The aim was to find which of 11 films that contain germanium has an electron affinity of 4.5 eV to within 0.1 eV. Candidates were calculated one after another with VASP at the r2SCAN level.

Below, the mean nearest-neighbour distance known from earlier calculations is tabulated for each of the candidates.

| candidate | crystal structure | film | mean nearest-neighbour distance (Å) |
|---|---|---|---|
| Si2GeSnC2(010) | Cm | 6.9 Å | 1.97 |
| Si2GeC(110) | I-42d | 8.8 Å | 1.99 |
| SiGeO4(001) | P-42_1m | 16.7 Å | 1.79 |
| Ge2SnN4(010) | P2_1/m | 4.8 Å | 1.83 |
| HfGeO4(100) | Cmmm | 9.7 Å | 1.90 |
| ZnGeN2(11-20) | R3m | 6.4 Å | 1.84 |
| Ge3Sn2Te4Se(11-20) | R3m | 8.5 Å | 2.76 |
| Tl2CdGeTe4(100) | I-42m | 8.3 Å | 2.85 |
| Si3Ge4C(11-20) | P3m1 | 7.5 Å | 2.20 |
| ZrSiGe2O8(010) | Cmmm | 9.6 Å | 1.82 |
| MgGeN2(11-20) | R3m | 4.8 Å | 1.83 |

Among films that contain germanium, a larger mean nearest-neighbour distance has been found in earlier results to go mostly with a smaller electron affinity, and the selection was guided accordingly. A value of 5.8 eV was obtained for the first candidate, Ge2SnN4(010). Since the value exceeded the target, Si3Ge4C(11-20), with a larger mean nearest-neighbour distance of 2.20 Å, was calculated next, yielding 4.6 eV. With 4.6 eV, Si3Ge4C(11-20) satisfies the target of 4.5 eV, and the search was concluded after two runs.